Setting the mean nearest-neighbour distance of PbTiO3 (cubic perovskite) by means of pressure

At which pressure does the mean nearest-neighbour distance of PbTiO3 (cubic perovskite) come to 2.1222 Å, within 0.0020 Å? The search answers this with PET-OMat-S+D3(BJ) calculations in UPET. Calculations are available only at 0, 2.5, 5 and 10 GPa.

Run 1 is at 0 GPa and gives 2.1353 Å. A result that is too high calls for a change of setting. The change is chosen because pressure usually brings the atoms closer together. 2.5 GPa is taken next. It yields 2.1256 Å. Further in the same direction lies 5 GPa. The run there gives 2.1165 Å. No setting meets the tolerance. The target of 2.1222 Å falls between the results for 2.5 GPa and 5 GPa. These two settings are neighbours. 2.5 GPa comes closest, at 2.1256 Å. Linear interpolation puts the target at about 3.4 GPa.

For reference, the following table gives every run in the order in which it was made.

```
pressure (GPa)  mean nearest-neighbour distance (Å)
0                                            2.1353
2.5                                          2.1256
5                                            2.1165
```